## Which biaxial strain in the (001) plane gives InP (zinc blende) the wanted in-plane stress?

The aim is an in-plane stress of 0.80 GPa for InP (zinc blende), within 0.09 GPa, by changing the biaxial strain in the (001) plane. Each setting was calculated with PBEsol+D3(BJ), using SIESTA 5.4.2. Keep in mind that we can only run the calculations at -1, -0.5, +0.5 and +1 %, so the answer has to be one of those settings.

A first run at −1 % gives −0.92 GPa. The current result is too low, and more stretching needs more tensile stress. Putting those two together, the next setting to try was −0.5 %. It gave −0.45 GPa.

If the value changed linearly, the target would be reached near +0.83 %. So the next run is at +1 %, the nearest setting available, giving 0.86 GPa. Since this is within the tolerance, the search is finished, with three runs in total.